**Selecting from crystals of two elements on the basis of density**

From a pool of 12 crystals of two elements, one candidate at a time is calculated with optB88-vdW in Quantum ESPRESSO, with the goal of finding a density of 13.87 g/cm³ to within 0.50 g/cm³. Each candidate is listed below together with its mean atomic mass, which is known beforehand.

\begin{tabular}{lr}
\hline
candidate & mean atomic mass (u) \\
\hline
WN (rock salt) & 98.9 \\
MgPd (CsCl type) & 65.4 \\
ZrW2 (cubic Laves) & 153.0 \\
Li3Bi (Fm-3m) & 57.4 \\
ScN (rock salt) & 29.5 \\
MoAs (NiAs type) & 85.4 \\
LiMg (CsCl type) & 15.6 \\
InN (rock salt) & 64.4 \\
CdAg (CsCl type) & 110.1 \\
WSi2 (fluorite) & 80.0 \\
MgSc (CsCl type) & 34.6 \\
ZnAu3 (Cmmm) & 164.1 \\
\hline
\end{tabular}

Among crystals of two elements, previous calculations show that a higher mean atomic mass generally accompanies a higher density. The selection is informed by this correlation. The initial calculation, for ScN, returns a density of 4.29 g/cm³. As this falls short of the target, a crystal with a higher mean atomic mass is chosen next: CdAg, with 110.1 u, which gives 9.56 g/cm³. With the value too low, a higher mean atomic mass is sought, and ZrW2 (153.0 u) is selected. It returns 13.65 g/cm³. This crystal thus satisfies the target, and the search ends after three runs in total.